**Finding the biaxial strain in the (0001) plane that gives ScAlN2 (P3m1) the lattice thermal conductivity at 300 K I want**

To find the biaxial strain in the (0001) plane at which ScAlN2 (P3m1) has a lattice thermal conductivity at 300 K of 58.05 W/(m K) (within 1.00 W/(m K)), I ran a series of PET-OMAD-S calculations with UPET. Runs are only possible at -1.2, 0, +1.2 and +2.4 %, so the answer has to come from one of those settings.

A first calculation at +1.2 % comes out at 64.09 W/(m K). That is too high, and since a single run does not show which way to go, a second run was made at 0 %, giving 72.73 W/(m K).

A straight line through the last two runs reaches the target at about +2.0 %. The nearest available setting is +2.4 %, which gives 58.17 W/(m K). That meets the target within the tolerance, so we can stop here.